Using PBEsol in GPAW, we search for the biaxial strain in the (0001) plane that gives LiCuBi2S6 (R3) a density of 5.31 g/cm³, within 0.01 g/cm³. The settings available for the runs were -1.2, 0, +1.2 and +2.4 %, and no others.

The first run, at 0 %, gives 5.36 g/cm³.

The value so far is too high. Since stretching a crystal usually lowers its density, the next setting should lie on the side that corrects this, so we try +1.2 %, which gives 5.31 g/cm³. The result at +1.2 %, 5.31 g/cm³, is close enough to 5.31 g/cm³, and the search ends after two runs.